Which of 10 crystals that contain indium reaches a volume per atom of 11.117 Å³, within 0.700 Å³, is settled by calculation. With PET-OMat-S in UPET, the candidates are treated one at a time.

For every candidate the mean atomic mass is already known, and the table below lists it.

\begin{tabular}{lrr}
\hline
candidate & structure & mean atomic mass (u) \\
\hline
Ga2InBSb4 & Pmm2 & 94.0 \\
GaInP2 & P3m1 & 61.6 \\
Al3In2BN6 & P1 & 33.8 \\
AlIn2As2P & Cm & 72.9 \\
In8Sb3As5 & Cm & 103.7 \\
Y2In & P6\_3/mmc & 97.5 \\
ScInS3 & Cm & 51.2 \\
AlGaIn2As4 & Pm & 78.3 \\
Sc2GaIn2N5 & C2/m & 45.9 \\
TiNbInC & P-6m2 & 66.9 \\
\hline
\end{tabular}

Among crystals that contain indium, a higher mean atomic mass has mostly gone together with a larger volume per atom in earlier results, and the search makes use of this.

We begin with Y2In and obtain 28.389 Å³. The result lies above the target. We therefore turn to a crystal with a lower mean atomic mass, namely Sc2GaIn2N5 (45.9 u), and obtain 11.839 Å³. Since the value is too high, the next candidate is Al3In2BN6, with a lower mean atomic mass of 33.8 u. Its result is 11.127 Å³. This crystal satisfies the search, which ends here after three runs.